The task: find, among 10 crystals of space group Pc, a crystal whose minimum direct gap is 3.293 eV within 0.090 eV. We run PBEsol in VASP, one candidate at a time.

The table shows the mean nearest-neighbour distance of every candidate, taken from earlier calculations.

| candidate | mean nearest-neighbour distance (Å) |
|---|---|
| PdPtCl4 | 2.2894 |
| MgZnSi2N4 | 1.8210 |
| Mg2GeSnN4 | 1.9657 |
| BaHg2Si2S7 | 2.2771 |
| HgSe2C2 | 1.7212 |
| CaZrCu2S4 | 2.3519 |
| AlGaAg2O4 | 1.9170 |
| ZrHfS4 | 2.5074 |
| TaAlO4 | 1.8701 |
| AlGaIn2N4 | 1.9750 |

In earlier results for crystals of space group Pc, the minimum direct gap was mostly smaller where the mean nearest-neighbour distance was larger. This tells us which candidate to try next.

We start with BaHg2Si2S7: 1.860 eV. Below the target, so a smaller mean nearest-neighbour distance is next: AlGaAg2O4 with 1.9170 Å. Result: 0.633 eV. AlGaAg2O4 went the wrong way despite its mean nearest-neighbour distance. So mean nearest-neighbour distance alone does not decide it, and the search goes on. Since that is too low, we choose MgZnSi2N4, with a smaller mean nearest-neighbour distance of 1.8210 Å, and obtain 4.027 eV. Drawing a line through the last two points, the target sits near a mean nearest-neighbour distance of 1.8418 Å. TaAlO4 comes closest with 1.8701 Å and gives 3.248 eV. That matches the target 3.293 eV within the tolerance, so this is the crystal we wanted.